Problem: which of 9 crystals of space group Pm has a mean nearest-neighbour distance of 2.52 Å, within 0.03 Å? The mean nearest-neighbour distance is calculated with PBE in VASP, one candidate at a time.

For each candidate, the mean atomic mass is already available:

| candidate | mean atomic mass (u) |
|---|---|
| ScIn2BN4 | 42.7 |
| HfNiIr2Si4 | 91.7 |
| Ti2PdIrSi4 | 63.3 |
| TiSbTe2Se2 | 97.1 |
| Al2GaInCd2O8 | 42.2 |
| Mg3Zn5Te8 | 88.8 |
| HfTa2NbV2C4 | 78.3 |
| Mg2ZnCdTe4 | 92.1 |
| MgZn7O8 | 38.1 |

Within crystals of space group Pm, earlier results show that candidates with a higher mean atomic mass mostly have a larger mean nearest-neighbour distance. The next candidate is chosen accordingly. We start with MgZn7O8. The result is 2.00 Å. Too low. Next is a crystal with a higher mean atomic mass, namely HfTa2NbV2C4 (78.3 u), which gives 2.14 Å. To raise the result, Mg2ZnCdTe4 is taken next, with a higher mean atomic mass of 92.1 u. It gives 2.76 Å. Linear estimate: mean atomic mass about 86.8 u. Nearest remaining candidate: Mg3Zn5Te8, 88.8 u. Result: 2.70 Å. The search ends without a match. From the results so far and the rule that guided the search, the wanted crystal should have a mean atomic mass between 78.3 u and 88.8 u, but none of the untried candidates falls in that interval. The closest result was that of Mg3Zn5Te8, at 2.70 Å.